Using PBEsol in VASP, candidates from 11 crystals of space group Pmm2 are calculated one after another to find a longitudinal speed of sound of 3.6 km/s, within 0.2 km/s. The table below lists the volume per atom for each candidate, taken from earlier calculations.

```
candidate	volume per atom (Å³)
BAsC2	9.173
Hf3Zn	19.636
Zn2Cd4Te5Se	31.029
BaHf2SnO6	14.137
MgHgTeSe	30.607
BaSrZr2O6	14.440
Sc3Al2InN6	10.547
CaMgAsBr	31.651
MnCoNiPd	12.196
NbMoN2	10.261
Si3PbC4	11.918
```

Among crystals of space group Pmm2, a larger volume per atom has mostly gone with a lower longitudinal speed of sound in earlier results. The choice of candidates follows this trend. A first calculation, for NbMoN2, yields a longitudinal speed of sound of 8.5 km/s. Too high. Next comes MgHgTeSe, whose volume per atom is larger, at 30.607 Å³, and its result is 3.2 km/s. The value lies below the target, so the search turns to a smaller volume per atom and takes Hf3Zn, at 19.636 Å³. This gives 3.5 km/s. This crystal is the one the search was looking for, found after three runs.